The shear modulus of SrO (rock salt) is calculated at several values of share of Sr replaced by Mg with PBE+D3(BJ) in VASP, until it reaches 58.2 GPa to within 2.0 GPa. Runs can be carried out at 0, 25, 50 and 75 %, and nowhere in between.

The initial calculation, at 25 %, returns 64.5 GPa. This is too high, and a single run does not show which way to move, so a second run is made at 0 %. It gives 58.9 GPa. That is close enough to the target of 58.2 GPa, and the search stops after two runs.